**Finding a crystal with a set band gap among crystals that contain arsenic**

Which of 8 crystals that contain arsenic reaches a band gap of 0.89 eV, within 0.04 eV? We answer this with PBEsol+D3 in SIESTA, calculating one candidate at a time.

Earlier calculations give the mean nearest-neighbour distance of each candidate, listed below.

| candidate | structure | mean nearest-neighbour distance (Å) |
|---|---|---|
| AsPTe3 | P2/m | 2.807 |
| Al6Sb2As3P | Pmm2 | 2.495 |
| AlGa4As4P | Cm | 2.418 |
| Al3AsP2 | Imm2 | 2.381 |
| AlIn6As7 | R3m | 2.594 |
| AlIn3As4 | P-43m | 2.535 |
| AlGa2As3 | P3m1 | 2.452 |
| RbMg2AsSe | I-4m2 | 2.674 |

This trend holds for crystals that contain arsenic in earlier results: as the mean nearest-neighbour distance gets larger, the band gap mostly gets smaller. It guides which candidate comes next. First, we calculate AlIn3As4 and obtain 0.34 eV. To raise the value, the next candidate is Al3AsP2, with a smaller mean nearest-neighbour distance of 2.381 Å. It gives 1.33 eV. A linear estimate through the last two results gives a mean nearest-neighbour distance of about 2.449 Å for the target. AlGa2As3, at 2.452 Å, comes closest among those left and yields 0.87 eV. This crystal reaches the target of 0.89 eV within the tolerance, and the search stops.